Setting the strain along the line at right angles to a shortest lattice vector under uniaxial stress to match a wanted mean nearest-neighbour distance for GeSb2Te4 (single layer)

We want to find the strain along the line at right angles to a shortest lattice vector under uniaxial stress at which GeSb2Te4 (single layer) has a mean nearest-neighbour distance of 2.9398 Å, give or take 0.0005 Å. The runs use PBEsol in GPAW 26.7.0. The settings available for a run are -1, -0.5, 0, +0.5 and +1 %, and nothing in between.

At 0 %, the first calculation comes out at 2.9444 Å. The current result is too high. It is known that stretching a crystal usually moves its atoms apart, so the search continues with -1 %. This gives 2.9356 Å. A linear estimate from the last two runs suggests -0.52 %. The nearest setting on offer is -0.5 %, and it gives 2.9400 Å. This is within the tolerance of the target, so the search stops here.

The runs described above are collected below in the order they were made.

\begin{tabular}{lr}
\hline
strain (\%) & mean nearest-neighbour distance (Å) \\
\hline
0 & 2.9444 \\
-1 & 2.9356 \\
-0.5 & 2.9400 \\
\hline
\end{tabular}